# AlAs (wurtzite): finding the biaxial strain in the (0001) plane that gives the wanted mean nearest-neighbour distance

Goal for AlAs (wurtzite): find the biaxial strain in the (0001) plane that gives a mean nearest-neighbour distance of 2.4699 Å, to within 0.0009 Å. Runs are done in GPAW 26.7.0 at the PBE+D3(BJ) level. Runs can be done only at 0, +1, +2 and +3 %.

First run at 0 %: 2.4542 Å. Stretching a crystal usually moves its atoms apart. With the value too low, that points to +2 % as the next setting. Result: 2.4700 Å. This meets the target of 2.4699 Å. Search ends.